**Matching a wanted density of states near the Fermi level within crystals of space group Immm that contain nitrogen**

The aim here is to find, among 14 crystals of space group Immm that contain nitrogen, one with a density of states near the Fermi level of 0.31 states/eV per atom to within 0.01 states/eV per atom. Each candidate gets its own PBEsol calculation in Quantum ESPRESSO, one after the other. Earlier calculations already give the volume per atom of each candidate, listed below.

| candidate | volume per atom (Å³) |
|---|---|
| Ti4VCN4 | 9.21 |
| Ti4VN5 | 9.12 |
| Hf2TiN3 | 10.78 |
| Zr2HfTi2N5 | 10.80 |
| Ti2NbCN2 | 9.90 |
| HfV4N5 | 9.15 |
| Ti3CN2 | 9.48 |
| HfTi2V2N5 | 9.45 |
| TaNb2CN2 | 10.67 |
| Ti2MoN3 | 9.45 |
| HfTi2N3 | 10.08 |
| Zr2Hf3N5 | 11.54 |
| ZrTi4N5 | 9.84 |
| Hf2NbCN2 | 11.33 |

In earlier results for crystals of space group Immm that contain nitrogen, those with a larger volume per atom have tended to show a lower density of states near the Fermi level, and we use that to choose the next candidate. We began with Ti2MoN3, whose density of states near the Fermi level comes out at 0.45 states/eV per atom. Too high. Going to a larger volume per atom, we tried TaNb2CN2 (10.67 Å³) and got 0.43 states/eV per atom. That is too high, so we moved to a crystal with a larger volume per atom: Zr2Hf3N5, at 11.54 Å³. It gives 0.29 states/eV per atom. From the last two points, a straight line suggests a volume per atom of about 11.42 Å³. We picked Hf2NbCN2, the closest remaining candidate at 11.33 Å³, and got 0.31 states/eV per atom. This is the one we were looking for, found after four runs.